The strain along [111] under uniaxial stress at which the volume per atom of K2S (antifluorite) reaches 34.935 Å³, within 0.020 Å³, is sought. It is determined by calculations with PBE in ABINIT. The available settings are restricted to 0, +1, +2 and +3 %.

The initial run is carried out at +2 % and gives 35.086 Å³.

So far the value is too high. It is known that stretching a crystal usually gives it more volume, and the search is therefore moved to +1 %, where 34.942 Å³ results.

Agreement with the target within the tolerance is reached, and the search is closed, two runs having been made.